The aim here is to find the biaxial strain in the (110) plane at which BaSrZr2O6 (P4/mmm) has a density of 5.741 g/cm³, to within 0.009 g/cm³. The runs were done with PBE in VASP 6.6.1. Bear in mind that we can only look at -2.4, -1.6, -0.8 and 0 %, since those are the settings for which runs can be done here.

At 0 %, the starting point, the result is 5.621 g/cm³. The value so far is too low. Since stretching a crystal usually lowers its density, the next setting to try is −0.8 %, which gives 5.680 g/cm³. A straight line through the last two runs reaches the target at about −1.63 %. The nearest available setting is −1.6 %, which gives 5.741 g/cm³. The search is finished: the result lies within the tolerance, reached in three runs.

The runs described in this entry are summarised below, in the order in which they were run.

| strain (%) | density (g/cm³) |
|---|---|
| 0 | 5.621 |
| −0.8 | 5.680 |
| −1.6 | 5.741 |